### Searching crystals that contain nitrogen for a target minimum direct gap

In this example we had 12 crystals that contain nitrogen and wanted to find one with a minimum direct gap of 1.4 eV, within 0.1 eV. We calculated the minimum direct gap with HSE06@PBE in GPAW, one candidate at a time. As a first step, done beforehand, the crystal structures had been relaxed with PBEsol.

For every candidate, the mean atomic mass was known in advance. It is given in the table below.

```json
[
  {"candidate": "YAlGaN3 (Imm2)", "mean atomic mass (u)": 37.9},
  {"candidate": "AlGaB2N4 (P3m1)", "mean atomic mass (u)": 21.8},
  {"candidate": "ZnGe2SnN4 (Cm)", "mean atomic mass (u)": 48.2},
  {"candidate": "Ca2NCl (P-3m1)", "mean atomic mass (u)": 32.4},
  {"candidate": "Ge3N4 (P31c)", "mean atomic mass (u)": 39.1},
  {"candidate": "Al3In2P4N (Cm)", "mean atomic mass (u)": 44.8},
  {"candidate": "HfSi3Ge2N8 (C2)", "mean atomic mass (u)": 37.1},
  {"candidate": "Mg3AsN (Pnma)", "mean atomic mass (u)": 32.4},
  {"candidate": "HfSi5N8 (Pm)", "mean atomic mass (u)": 30.8},
  {"candidate": "Hf2GeN4 (R3m)", "mean atomic mass (u)": 69.4},
  {"candidate": "Ca2BeN2 (I4/mmm)", "mean atomic mass (u)": 23.4},
  {"candidate": "Ge2SiN4 (spinel)", "mean atomic mass (u)": 32.8}
]
```

We used a trend seen in earlier results for crystals that contain nitrogen: those with a higher mean atomic mass mostly had a smaller minimum direct gap. This guided which candidate we picked.

Our first calculation was for Mg3AsN, which gave 2.3 eV.

We were above the target. Following the rule of thumb, we tried Al3In2P4N, whose mean atomic mass of 44.8 u is higher. The result was 1.5 eV.

Since this matched the target of 1.4 eV closely enough, we had found the crystal we wanted.